# Setting the band gap of GeSn2N4 (I-42d) by means of pressure

Runs with PBE in VASP are used to find the pressure at which GeSn2N4 (I-42d) reaches a band gap of 1.432 eV. A deviation of up to 0.050 eV is accepted. Calculations are available only at 0, 4, 8 and 16 GPa.

Run 1 is at 0 GPa and gives 0.337 eV. The first run used an extreme setting. Its value was too low. Only settings on one side remain. The next run uses 8 GPa. It gives 0.944 eV. A straight line through the last two runs reaches the target at about 14.4 GPa. The nearest available setting is 16 GPa. It gives 1.415 eV. The result matches the target of 1.432 eV within the tolerance. No further run is needed.